The aim is to identify, among 12 crystals with the rock-salt structure, a crystal whose melting point is 2510.1 K within 70.0 K. Candidates are calculated sequentially with r2SCAN, using VASP 6.6.1. Melting was simulated with a machine-learned potential, and the result corrected to r2SCAN.

For each candidate, the Debye temperature from earlier calculations is given in the following table.

| candidate | elastic Debye temperature (K) |
|---|---|
| YSe | 284.95 |
| SrS | 340.90 |
| BaTe | 178.33 |
| CaO | 678.03 |
| CaSe | 346.29 |
| AgBr | 145.19 |
| MgS | 591.96 |
| KF | 334.25 |
| KBr | 178.95 |
| CaS | 475.78 |
| PbSe | 205.20 |
| MgSe | 402.77 |

For crystals with the rock-salt structure, earlier results indicate that the melting point is mostly higher where the Debye temperature is higher. This trend is used to select the next candidate.

1. Starting with BaTe, the calculated melting point is 2121.4 K.
2. The result is too low. The next candidate therefore has a higher Debye temperature: YSe, at 284.95 K, which gives 2161.3 K.
3. Since the value falls short of the target, the search moves to a higher Debye temperature and takes CaSe (346.29 K). Its result is 2503.3 K.

With this result the target of 2510.1 K is met within the tolerance, and the search among the crystals ends here.